### Screening crystals that contain arsenic for a target band gap

The question is which of 13 crystals that contain arsenic has a band gap of 0.517 eV, to within 0.060 eV. Candidates are calculated one after the other with PBE+D3(BJ) in GPAW. The crystal structures were relaxed beforehand with PBEsol.

The table below lists the candidates together with their mean atomic mass, which is already known.

| candidate | structure | mean atomic mass (u) |
|---|---|---|
| Ga2In4As3P3 | Cm | 76.4 |
| In2SbAs | P1 | 106.6 |
| GaAlAs2 | R3m | 61.6 |
| InAsO4 | P3_121 | 42.3 |
| Cd3As2 | P4_2/nmc | 97.4 |
| Ga3In2As3P2 | Cm | 72.6 |
| In3Sb2As | P3m1 | 110.5 |
| Mg3AsP | Cmme | 35.8 |
| Al2GaIn2As5 | C2 | 72.8 |
| In8As4P3N | R3m | 82.8 |
| AlIn2SbAs2 | P3m1 | 88.0 |
| Al3As2P | P3m1 | 43.6 |
| AlIn4As3N2 | C2 | 73.9 |

Earlier results for crystals that contain arsenic show that the mean atomic mass and the band gap mostly move in opposite directions. This trend guides the choice of candidates.

1. For the first candidate, Al3As2P, the band gap is 1.403 eV.
2. The value exceeds the target, so the search moves to a higher mean atomic mass. The next candidate, Ga3In2As3P2, has 72.6 u. It yields 0.502 eV.

With this result the sought crystal is found. The search is complete.